The target is a density of 8.00 g/cm³ (within 0.02 g/cm³) for TlCuO2 (P6_3/mmc). Calculations with PBEsol in VASP locate the required biaxial strain in the (0001) plane. The accessible settings are limited to -1.5, 0, +1.5 and +3 %.

The first run, at 0 %, gives 8.14 g/cm³. At this stage the result is too high. It is known that stretching a crystal usually lowers its density. The search therefore moves to +1.5 %, which yields 7.99 g/cm³. The result agrees with the target of 8.00 g/cm³ within the tolerance, and the search is complete. An interpolation between the runs places the exact value of 8.00 g/cm³ near +1.40 %.